This search goes through 9 crystals of four elements to find a minimum direct gap of 2.22 eV within 0.10 eV. The calculations use r2SCAN in GPAW, one candidate at a time.

Previous calculations give the volume per atom of all candidates. They are shown in the following table.

| candidate | volume per atom (Å³) |
|---|---|
| LiScAg2Cl6 (Fm-3m) | 23.0 |
| Sc2BeP2Se (P-6m2) | 22.3 |
| MgSnB2O6 (R-3) | 9.6 |
| ZrHf2TiO8 (I-42m) | 10.9 |
| Rb2InAgF6 (Fm-3m) | 17.5 |
| Na2LiInF6 (Fm-3m) | 13.0 |
| BaAlGeH (P3m1) | 21.7 |
| Al2GaSb2As (P3m1) | 26.9 |
| Na2SrSiS4 (I-42m) | 23.5 |

For crystals of four elements, earlier results link the volume per atom to the minimum direct gap. Those with a larger volume per atom mostly have a smaller minimum direct gap. The search makes use of this trend.

The first candidate is Sc2BeP2Se, with a minimum direct gap of 1.68 eV. This result is too low, so the next candidate should have a smaller volume per atom. It is BaAlGeH, with a volume per atom of 21.7 Å³, and gives 1.45 eV. Contrary to the expected trend, BaAlGeH lies further from the target. The volume per atom alone does not decide the outcome. Since the value is too low, Na2LiInF6 is taken next for its smaller volume per atom of 13.0 Å³. The result is 5.94 eV. Since the value is too high, Rb2InAgF6 is taken next for its larger volume per atom of 17.5 Å³. The result is 2.28 eV. The crystal therefore meets the target. No further candidates were examined.